Consider 12 crystals that contain gallium. Using r2SCAN+D3(BJ) in the unnamed code, we calculate the mean nearest-neighbour distance candidate by candidate until one reaches 2.42 Å within 0.03 Å.

For each candidate we already know the mean atomic mass, as shown in the following table.

```
candidate           mean atomic mass (u)
YSc2GaN4 (I4/mmm)                   38.1
ScGaCu2O4 (P-3m1)                   38.2
GaAlP2 (I-42d)                      39.7
GaBPN (P-6m2)                       31.4
Zr3TiAl3Ga (Pm)                     59.0
GaSe (C2/m)                         74.3
Ga3InSe4 (P2_1/m)                   80.0
GaSe (P-6m2)                        74.3
AlGa4InP6 (R3)                      50.5
AlGaIn2Se3S (P3m1)                  74.4
Ga2Te5 (C2/m)                      111.1
Ga3In3Te4Se2 (Cm)                  101.8
```

Earlier results give a useful hint here. For crystals that contain gallium, a higher mean atomic mass mostly goes together with a larger mean nearest-neighbour distance, so we can use the mean atomic mass of each candidate to guide the choice.

1. The first candidate is Ga2Te5, and its mean nearest-neighbour distance comes out as 2.66 Å.
2. We are above the target and therefore move to a lower mean atomic mass. For Ga3InSe4, at 80.0 u, we find 2.47 Å.
3. Since the result is too high, we choose GaSe (C2/m), whose mean atomic mass of 74.3 u is lower. The calculation gives 2.44 Å.

The result meets the condition, so this is the crystal sought, found after three runs.